Goal: find the pressure at which the volume per atom of RbCl (rock salt) reaches 32.462 Å³, within 0.200 Å³. Calculated with SCAN in VASP. Settings are limited to 0, 0.5, 1 and 2 GPa. Other values cannot be run.

Run 1, at 0 GPa, gives 35.583 Å³. Value too high at this point. Pressure lowers the volume per atom, so we try 0.5 GPa next. The run gives 34.658 Å³.

By a straight line through the last two points, the target lies at about 1.69 GPa. The run at 2 GPa, the closest setting available, gives 32.528 Å³. That is within the tolerance. We stop here.